**A target mean nearest-neighbour distance among crystals of space group I4_1/amd**

Out of 14 crystals of space group I4_1/amd, one with a mean nearest-neighbour distance of 2.899 Å is sought, within 0.040 Å. Each candidate is calculated in turn with PBEsol in the unnamed code.

The known mean atomic masses of the candidates are listed below.

```
candidate  mean atomic mass (u)
Li2ZnO4                    20.5
HfSiSe4                    87.1
NbIn                      103.9
WB                         97.3
SrAg2O2                    67.1
TaGaO4                     52.4
LuAsO4                     52.3
Al                         27.0
HfSiO4                     45.1
HfSiS4                     55.8
NbB2                       38.2
HoAgS2                     84.2
NaBiS2                     74.0
LaGe2                      94.7
```

Earlier results for crystals of space group I4_1/amd show that those with a higher mean atomic mass mostly have a larger mean nearest-neighbour distance. This guides the choice of the next candidate. The first candidate is HfSiSe4. Its mean nearest-neighbour distance comes out as 2.349 Å. That is too low, so the next candidate has a higher mean atomic mass: NbIn, with 103.9 u. It gives 2.918 Å. That settles it: this is the crystal that was looked for.